Target: a volume per atom of 11.2 Å³ for SiSnC2 (R3m), within 0.1 Å³. The share of Sn replaced by Ge is varied in PBEsol runs with GPAW 26.7.0. The only available settings are 0, 25, 50, 75 and 100 %.

The first run, at 0 %, gives 13.0 Å³. Because the first run already sits at the end of the available range and its result is too high, the search continues on the one remaining side with 25 %, which yields 12.6 Å³. The step helped but was too small, so 50 % is tried next and gives 12.1 Å³. A straight line through the two latest runs hits the target at about 95 %. At 100 %, the nearest available setting, the result is 11.2 Å³. This is within tolerance of the target, so the search ends.